Goal: find the thickness of a film with (11-20) faces at which the ionisation energy of LiBC (P6_3/mmc) reaches 4.253 eV, within 0.030 eV. Calculations with vdW-DF-cx in VASP. The crystal structures used here had been relaxed with r2SCAN. We can compute at 4.1, 5.5, 6.9 and 8.2 Å, and at no setting in between.

The starting run, at 4.1 Å, yields 3.987 eV. Run one sat at the edge of the available settings and came out too low. With one side left to search, 6.9 Å is next. Result: 4.582 eV. Next setting 5.5 Å, between 4.1 Å and 6.9 Å. Result: 4.245 eV. That meets the target of 4.253 eV within tolerance. Search closed after three runs.

Below is each run from this entry, listed in the order it was made.

| thickness (Å) | ionisation energy (eV) |
|---|---|
| 4.1 | 3.987 |
| 6.9 | 4.582 |
| 5.5 | 4.245 |